We seek the biaxial strain in the (001) plane at which Mg2Zn2TeSeS2 (P1) has a mean nearest-neighbour distance of 2.446 Å, to within 0.001 Å. The mean nearest-neighbour distance is calculated with PET-OMat-S using UPET 0.3.1. Consider only -3, -2, -1 and 0 %, since runs at any other setting are not possible here.

We begin at 0 % and obtain 2.454 Å. With the value too high, the next setting is chosen on the side indicated by the fact that stretching a crystal usually moves its atoms apart. This is -1 %, and the result is 2.446 Å. Since this agrees with the target 2.446 Å within the tolerance, the search stops here.